The aim of this search is to find the pressure at which the lattice parameter a of BaAl4 (I4/mmm) reaches 4.481 Å, within 0.010 Å. Each run is an r2SCAN calculation in GPAW 26.7.0. Calculations are possible at 0, 1, 2 and 4 GPa. Settings in between these values are not covered.

A first run is made at 0 GPa. It gives 4.568 Å.

A result that is too high can be corrected with a known relation, namely that pressure usually shortens the lattice parameters. Following it, the search continues at 2 GPa, which gives 4.509 Å.

This is closer, but the target has not yet been reached. The next run continues in the same direction, at 4 GPa, and gives 4.458 Å.

No available setting meets the tolerance. The neighbouring settings 2 GPa and 4 GPa give results on either side of 4.481 Å, and of the two, 4 GPa comes closest with 4.458 Å. Interpolating linearly between them places the target near 3.1 GPa.